Searching among crystals that contain lanthanum for a given formation energy

One at a time, 12 crystals that contain lanthanum are calculated with SevenNet-l3i5 in SevenNet 0.13.0 until one has a formation energy of -2.265 eV/atom, within 0.100 eV/atom.

For all candidates the mean atomic mass is known beforehand:

| candidate | structure | mean atomic mass (u) |
|---|---|---|
| LaYO3 | R32 | 55 |
| LaIrGe | I4_1md | 135 |
| KLaHf2O6 | Amm2 | 63 |
| La2TiPbO6 | R-3 | 63 |
| La3ScO6 | Amm2 | 56 |
| LaLuAl2O6 | Fm-3m | 46 |
| LaCo2P2 | I4/mmm | 64 |
| LaPd5 | P6/mmm | 112 |
| LaLuMgGe2 | Cmmm | 97 |
| La2HSeSF | P-6m2 | 68 |
| La2YAlO6 | P3m1 | 49 |
| La2ScAlO6 | P4/mmm | 45 |

Among crystals that contain lanthanum, a higher mean atomic mass mostly goes with a higher formation energy, according to earlier results. The search uses this.

The first candidate is LaIrGe, with a formation energy of -0.868 eV/atom. The value is too high, so LaLuMgGe2 is tried next for its lower mean atomic mass of 97 u. It gives -0.730 eV/atom. Against the rule of thumb, LaLuMgGe2 moved the result away from the target. The mean atomic mass alone does not decide, and the search continues. Since the last result was too high, a candidate with a lower mean atomic mass was taken. For KLaHf2O6 (63 u), -3.300 eV/atom was obtained. A linear estimate from the last two results points to a mean atomic mass of about 77 u. The nearest remaining candidate is La2HSeSF, at 68 u, which gives -2.310 eV/atom. This crystal is the one looked for, found after four runs.